From a set of 10 crystals of space group P-3m1, a crystal with a static permittivity of 27, within 1, is to be found. For this, PBEsol calculations in VASP 6.6.1 are carried out on one candidate after another.

Values of the minimum direct gap from earlier calculations are available for all candidates and are collected below.

```
candidate  minimum direct gap (eV)
NaLi2H3                       3.64
Cs2SnF6                       5.61
Sr3SeO2                       1.83
Be2CdN2                       1.58
BaMg2P2                       1.70
AlGaCu2O4                     2.12
Y2SO2                         3.24
Ba3SeS2                       2.05
Rb2PtF6                       2.59
Ag2PtF6                       1.88
```

In earlier results for crystals of space group P-3m1, the minimum direct gaps and static permittivities mostly move in opposite directions: a larger minimum direct gap goes with a lower static permittivity. The search draws on this.

Beginning with BaMg2P2, the calculation yields a static permittivity of 16. To bring the result up, a candidate with a smaller minimum direct gap is needed. The next calculation is for Be2CdN2, with a minimum direct gap of 1.58 eV, and gives 27. With this result inside the tolerance, the search identifies this crystal as the one sought.